### Among crystals of space group C2/m, a crystal with the right net spin moment per atom

Calculations with r2SCAN in VASP, one candidate at a time, are used to find which of 13 crystals of space group C2/m has a net spin moment per atom of 0.63 μB, allowing 0.07 μB. The crystal structures used here had previously been brought to equilibrium with PBE. The table below gathers the density of states near the Fermi level of each candidate, taken from earlier calculations.

| candidate | DOS within 0.2 eV of the Fermi level (states/eV per atom) |
|---|---|
| Mg2FeB6 | 0.28 |
| LuAg2RuO4 | 0.25 |
| La2AlRuO6 | 0.18 |
| FeRuBi2O6 | 0.36 |
| FeCo3 | 0.69 |
| Cr2FeAuO4 | 0.28 |
| Sc2CoRuO6 | 0.35 |
| Al3Co2Cu | 0.60 |
| MnCoNi6 | 0.87 |
| Fe2Co2Ni | 0.65 |
| Ni4Pt3 | 0.99 |
| ZrHf2CrC4 | 0.27 |
| Co2Cu4Ag | 0.54 |

For crystals of space group C2/m, previous calculations show that those with a higher density of states near the Fermi level usually also have a larger net spin moment per atom, and the search makes use of this trend.

The first candidate is ZrHf2CrC4, and its net spin moment per atom comes out at 0.24 μB. Being too low, the result points towards a higher density of states near the Fermi level, so FeRuBi2O6 is tried next. Its density of states near the Fermi level is 0.36 states/eV per atom, and it yields 0.59 μB. That falls inside the tolerance, so this is the crystal the search set out to find.